## Searching crystals that contain zinc for a wanted bulk modulus

Which of these 10 crystals that contain zinc has a bulk modulus of 55.4 GPa, within 5.0 GPa? The bulk modulus is calculated with PBEsol in the unnamed plane-wave code, one candidate at a time.

Earlier calculations give the mean nearest-neighbour distance of each candidate, listed below.

\begin{tabular}{lrr}
\hline
candidate & structure & mean nearest-neighbour distance (Å) \\
\hline
Zn2GaAgS4 & I-42m & 2.319 \\
Y3ZnN & Pm-3m & 2.552 \\
Mg3ZnC4N8 & R-3m & 1.469 \\
La2Zn & I4/mcm & 3.029 \\
ZnCdO2 & R-3m & 2.200 \\
ZnAg2GeTe4 & I-4 & 2.652 \\
HfZn3 & Fm-3m & 2.718 \\
ZnNiSn2 & P-3m1 & 2.553 \\
TiZnNi3SiO8 & R3m & 1.826 \\
Zn2GaNO2 & Cmc2\_1 & 1.919 \\
\hline
\end{tabular}

Since earlier results for crystals that contain zinc show a larger mean nearest-neighbour distance mostly going with a lower bulk modulus, the search follows that pattern when choosing candidates.

The first candidate is ZnCdO2, with a bulk modulus of 163.7 GPa. Since that is too high, we pick La2Zn, whose mean nearest-neighbour distance is larger at 3.029 Å. Its result is 43.3 GPa. Since that is too low, we pick HfZn3, whose mean nearest-neighbour distance is smaller at 2.718 Å. Its result is 112.3 GPa. No match this time. For the target (55.4 GPa), the results and the selection rule point to a mean nearest-neighbour distance somewhere between 2.718 Å and 3.029 Å, and none of the candidates left to try lies there. Closest so far: La2Zn, with 43.3 GPa.